At what pressure does the lattice parameter a of CaHfAl2O6 (Imm2) reach 5.2286 Å, within 0.0060 Å? Calculations with PET-OMat-S in UPET answer this. Calculations can be done for 0, 4, 8 and 12 GPa and for no other setting.

We start at 0 GPa and get 5.2684 Å.

The result is too high, and pressure usually shortens the lattice parameters. So 8 GPa is the next setting. It yields 5.1847 Å.

The linear estimate from the last two runs is about 3.8 GPa. We take 4 GPa, the nearest available, and obtain 5.2247 Å.

That is within the tolerance, so no further run is needed. Total: three runs.